Using the unnamed code with r2SCAN, we change the pressure for BiSbO4 (P-4m2) until its volume per atom lies within 0.050 Å³ of 11.964 Å³. Only 0, 5, 10 and 15 GPa are available as settings for the runs.

The run at 0 GPa comes first and returns 12.789 Å³. The value so far is too high. Since pressure lowers the volume per atom, the next setting is 10 GPa, which gives 11.997 Å³. That meets the target 11.964 Å³ within the tolerance. Search complete after two runs.